Finding the pressure at which Ta2O5 (I4/mmm) reaches a given mean nearest-neighbour distance

We searched for the pressure that brings the mean nearest-neighbour distance of Ta2O5 (I4/mmm) to 1.894 Å within 0.002 Å, using PBE in Quantum ESPRESSO. The possible settings are 0, 2.5, 5 and 10 GPa, and no others.

The first run, at 0 GPa, gives 1.915 Å. So far the result is too high, and pressure usually brings the atoms closer together. The search therefore moves to 5 GPa, with 1.894 Å. That matches 1.894 Å within tolerance, so the search stops here, after two runs.